## Locating a crystal with a given band gap among crystals of space group P3m1

We search 9 crystals of space group P3m1 for a band gap of 2.826 eV, with a tolerance of 0.100 eV, calculating one candidate at a time with PBE0 in PySCF. The crystal structures had been relaxed with PBEsol before these calculations were carried out. We already know the mean atomic mass of all the candidates. The values are listed below.

```
candidate    mean atomic mass (u)
Hg3TeS2                       132
Ge5Sn3                         90
Hg2TeS                        140
In2CS                          68
AlGa2SbAs2                     73
SiC3                           16
Al2GaInP4                      45
Pb2TeSe                       155
GaIn3Sb2As2                   101
```

Earlier results for crystals of space group P3m1 show that those with a higher mean atomic mass mostly have a smaller band gap, and we use this to guide the choice. Our first candidate, AlGa2SbAs2, gives 1.049 eV. The result is below the target, so we move to a crystal with a lower mean atomic mass. We choose SiC3 (16 u), which gives 2.877 eV. This is the crystal we were looking for, so the search stops here.